The question here is which shear strain between [1-100] and [11-20] sets the mean nearest-neighbour distance of CoPtO2 (R-3m) to 1.907 Å, within 0.001 Å, and we answer it with PET-OMAD-S calculations in UPET. Calculations are possible at 0, +1.5, +3 and +4.5 % and at no intermediate or further settings.

The search begins at 0 %, where the result is 1.910 Å.

A first result above the target at the outermost setting leaves only one direction open. The search therefore turns to +3 % and finds 1.903 Å.

From a linear estimate through the last two runs, the target lies at about +1.3 %. The closest setting we can use is +1.5 %, which gives 1.907 Å.

This is close enough to the target of 1.907 Å, which ends the search after three runs.